Target volume per atom for CsCuCl3 (P6_3/mmc): a scan over pressure

We seek the pressure for which the volume per atom of CsCuCl3 (P6_3/mmc) equals 26.2 Å³ within 0.2 Å³. The calculations are done with SevenNet-0 using SevenNet 0.13.0. Only the settings 0, 1, 2 and 3 GPa were available for the runs.

The starting point is 0 GPa. It gives 27.8 Å³. The value obtained so far is too high. Since pressure lowers the volume per atom, the search moves to 1 GPa. This run gives 26.2 Å³. This is close enough to the target value of 26.2 Å³. The search therefore ends.